Worked example: which biaxial strain in the (100) plane yields the wanted density for Zn2TeSe (P-4m2)

The task is to find the biaxial strain in the (100) plane that brings the density of Zn2TeSe (P-4m2) to 5.414 g/cm³, within 0.007 g/cm³. Each run is a calculation with PET-MAD-S 1.6 in UPET. Only the settings -1, -0.5, 0, +0.5 and +1 % are available for the calculations.

Step 1: run at +0.5 %. The value is 5.447 g/cm³. The value so far is too high. We know that stretching a crystal usually lowers its density. This tells us which side to search. The next setting is +1 %, and it gives 5.410 g/cm³. This lies within the tolerance, so we are done. If we interpolate between the runs, the exact value 5.414 g/cm³ lies at roughly +0.946 %.